The aim was to find the pressure that brings the lattice parameter c of TaSi4Ge2C3 (P3m1) to 17.9370 Å, within a tolerance of 0.0090 Å, on the basis of rVV10 calculations carried out in the unnamed code. Runs can be carried out only at 0, 0.5, 1 and 2 GPa, with no intermediate settings.

The search starts at 0 GPa with a result of 18.1256 Å.

With the current value too high, the choice of the next setting follows from the fact that pressure usually shortens the lattice parameters. Accordingly, 0.5 GPa is calculated next and yields 18.0716 Å.

From a straight line through the last two points, the target should lie at roughly 1.75 GPa. The run at 2 GPa, the nearest setting available, yields 17.9399 Å.

Since this is within the tolerance, the search is complete after three runs.